A search among crystals of space group I4/m for a given volume per atom

This search goes through 8 crystals of space group I4/m to find one with a volume per atom of 12.777 Å³ within 0.200 Å³. The calculations use PBE in VASP, one crystal at a time.

To guide the choice, the table below gives the known mean atomic mass of every candidate.

```json
[
  {"candidate": "Ba2CaWO6", "mean atomic mass (u)": 59.5},
  {"candidate": "HfCd2PbO6", "mean atomic mass (u)": 70.7},
  {"candidate": "HfPbO3", "mean atomic mass (u)": 86.7},
  {"candidate": "Ca2VSbO6", "mean atomic mass (u)": 34.9},
  {"candidate": "Sr2HfTiO6", "mean atomic mass (u)": 49.8},
  {"candidate": "Sr2TiPbO6", "mean atomic mass (u)": 52.6},
  {"candidate": "PbZrO3", "mean atomic mass (u)": 69.3},
  {"candidate": "Mg4ZnO5", "mean atomic mass (u)": 24.3}
]
```

For crystals of space group I4/m, previous results indicate that the volume per atom is mostly larger where the mean atomic mass is higher. This trend is used to choose candidates.

The search begins with HfPbO3. Its calculated volume per atom is 17.615 Å³. Since the value is too high, the next candidate is Sr2TiPbO6, with a lower mean atomic mass of 52.6 u. Its result is 13.692 Å³. From a linear estimate through the last two results, the target lies near a mean atomic mass of 44.6 u. The closest remaining candidate is Sr2HfTiO6, at 49.8 u, which gives 13.055 Å³. That is above the target, so we choose Ca2VSbO6, whose mean atomic mass of 34.9 u is lower. It gives 12.076 Å³. Taken together, the results and the search rule indicate that the wanted crystal should have a mean atomic mass in the range from 34.9 u to 49.8 u. None of the untried candidates has a mean atomic mass in this range, so the search stops here. Of all crystals computed, Sr2HfTiO6 came closest, with 13.055 Å³.